We have 12 crystals of four elements. We want one with a formation energy of -0.4467 eV/atom, give or take 0.1000 eV/atom. Each candidate is calculated separately with MACE-MPA-0 in MACE 0.3.16. Before we start, let us look at what is known. Earlier calculations provide the volume per atom of each candidate. The table lists them.

```
candidate    structure  volume per atom (Å³)
Zr5NbC3N3         P3m1                 12.36
ScZrTaV           Pmm2                 18.95
NbWSiC            Pmm2                 13.44
ZrGe2SnO6        Fm-3m                 13.75
CaZn5CdPt5        P3m1                 17.93
La3Zr3In2C2      P-4m2                 23.08
AlGa3P2N2           Pm                 15.50
AlGa2BP4            Pm                 18.56
Sr2HfTiO6       P4/mcc                 13.09
Ti2AlAuO6       P4/mmm                 11.15
BaSiSO2         P4/mmm                 15.07
Y3Sc3Ta2O14         C2                 12.85
```

Earlier results for crystals of four elements show a trend. Those with a larger volume per atom mostly have a higher formation energy. We use this to guide our choice. We start with La3Zr3In2C2. The calculation gives -0.3219 eV/atom. The value lies above the target. The next candidate should have a smaller volume per atom. AlGa2BP4 has 18.56 Å³, and it gives -0.2841 eV/atom. The result for AlGa2BP4 moved away from the target. This goes against the rule of thumb. So the volume per atom is not all that counts. We continue the search. Since the value is too high, the next candidate should have a smaller volume per atom. CaZn5CdPt5, with 17.93 Å³, gives -0.4366 eV/atom. This crystal is the one we wanted. The search ends after three runs.